This search covers 15 aluminium-doped crystals and looks for a maximum gap near the Fermi level of 1.7 eV within 0.2 eV, using r2SCAN as implemented in the unnamed code for one candidate after another. The following table collects the distance to the site's neighbours of the candidates from earlier calculations.

| candidate | crystal structure | defect | mean distance to neighbours (Å) |
|---|---|---|---|
| CaHgGeSe3 | P-6 | Al-doped, cell of 36 atoms | 2.288 |
| Si5Ge7Sn2 | Imm2 | Al-doped, cell of 28 atoms | 2.490 |
| Ba2ZrSnO6 | Fm-3m | Al-doped, cell of 40 atoms | 1.990 |
| Si4Ge5Sn | I-4m2 | Al-doped, cell of 30 atoms | 2.464 |
| SnSiO4 | Cmmm | Al-doped, cell of 48 atoms | 1.926 |
| MgZn2O3 | I-4m2 | Al-doped, −2.4% biaxial strain in the (001) plane, cell of 54 atoms | 1.792 |
| Mg3TeS2 | P3m1 | Al-doped, cell of 24 atoms | 2.563 |
| Si3Ge5Sn2 | C2 | Al-doped, cell of 30 atoms | 2.471 |
| Zn2SiGeAs4 | I-4 | Al-doped, cell of 32 atoms | 2.436 |
| Zn2SeS | R3m | Al-doped, cell of 28 atoms | 2.346 |
| La2MgGeO6 | R-3 | Al-doped, cell of 40 atoms | 1.905 |
| NiMoO4 | P2/c | Al-doped, cell of 24 atoms | 1.927 |
| CuPN2 | I-42d | Al-doped, cell of 32 atoms | 1.838 |
| Cd4Te3Se | Pm | Al-doped, cell of 32 atoms | 2.581 |
| AgGaS2 | I-42d | Al-doped, cell of 64 atoms | 2.262 |

A useful guide for aluminium-doped crystals: in earlier results, a larger distance to the site's neighbours mostly came with a smaller maximum gap near the Fermi level. We choose candidates with this in mind.

We begin with Al-doped Ba2ZrSnO6 and obtain 4.6 eV. Above target, so we go to Al-doped Cd4Te3Se, whose distance to the site's neighbours is larger at 2.581 Å. Result: 0.8 eV. From the two latest results, a straight line gives a distance to the site's neighbours of roughly 2.441 Å. Among those left, Al-doped Zn2SiGeAs4 is nearest with 2.436 Å, and its result is 1.0 eV. To bring the value up we choose a smaller distance to the site's neighbours: Al-doped CaHgGeSe3 has 2.288 Å and gives 0.8 eV. The value for Al-doped CaHgGeSe3 moved the wrong way, which shows that the distance to the site's neighbours is not the whole story. We keep going. Since we fell short, we look for a smaller distance to the site's neighbours. Al-doped AgGaS2, at 2.262 Å, gives 1.6 eV. This is within the tolerance, so the search ends with this crystal after five runs.